# Identifying films with (100) faces that contain nitrogen with a target ionisation energy

Using GPAW at the PBE level, we calculate the ionisation energy of 9 films with (100) faces that contain nitrogen one at a time until a value of 4.07 eV, within 0.10 eV, is found. Previously computed values of the mean nearest-neighbour distance are collected for all candidates in the following table.

```
candidate	crystal structure	film	mean nearest-neighbour distance (Å)
SiGeN2O(100)	P2_1	14.5 Å	1.7053
AlB2N3(100)	Imm2	5.5 Å	1.5578
HfNF(100)	Pmn2_1	8.3 Å	2.0343
In2AsN(100)	Pmn2_1	7.8 Å	2.2506
ZnGeN2(100)	Pna2_1	8.3 Å	1.8602
Si2GeN4(100)	P2_1/m	13.5 Å	1.7484
MgSiN2(100)	Pna2_1	10.6 Å	1.7940
YScAlN3(100)	C2/m	9.6 Å	2.0310
ScAlN2(100)	C2/m	19.7 Å	2.0927
```

Among films with (100) faces that contain nitrogen, previous calculations show that a larger mean nearest-neighbour distance generally accompanies a lower ionisation energy. The selection is informed by this correlation. The search starts with AlB2N3(100), yielding 5.74 eV. As this exceeds the target, a crystal with a larger mean nearest-neighbour distance is chosen next: ZnGeN2(100), with 1.8602 Å, which gives 5.51 eV. With the value too high, a larger mean nearest-neighbour distance is sought, and ScAlN2(100) (2.0927 Å) is selected. It returns 4.06 eV. The target is reproduced within the tolerance, and this crystal is accordingly selected.